The aim here is to find the strain along [111] under uniaxial stress at which SrS (rock salt) has an isotopically pure lattice thermal conductivity at 300 K of 12.1 W/(m K), give or take 0.1 W/(m K). Each run uses PBEsol in VASP. The available settings are limited to -1.2, 0, +1.2 and +2.4 %.

At 0 %, the first result is 12.6 W/(m K). The value is too high so far. One run is not enough to tell which direction helps, so we try +2.4 % next, which gives 11.4 W/(m K). Drawing a straight line through the last two results puts the target near +1.0 %. We run the nearest available setting, +1.2 %, and get 12.1 W/(m K). This is close enough to 12.1 W/(m K), and the search ends.